At which strain along [0001] under uniaxial stress does the basal-plane lattice thermal conductivity at 300 K of MoSe2 (P6_3/mmc) come to 41.20 W/(m K), within 0.10 W/(m K)? This is determined from rev-vdW-DF2 calculations carried out in VASP 6.6.1. Within the present scheme, calculations are possible exclusively at -3, -2, -1 and 0 %.

A first calculation at 0 % gives 43.30 W/(m K). The search began at an extreme of the available settings. The value obtained there was too high, which leaves only settings on one side. Of these, -2 % is taken next and gives 42.17 W/(m K). Linear estimation from the last two results places the target near -3.7 %. The closest setting available is -3 %, where the value is 41.15 W/(m K). With this result inside the tolerance, the search ends.

The table below lists every run from the preceding description, ordered by time of execution.

```
strain (%),basal-plane lattice thermal conductivity at 300 K (W/(m K))
0,43.30
-2,42.17
-3,41.15
```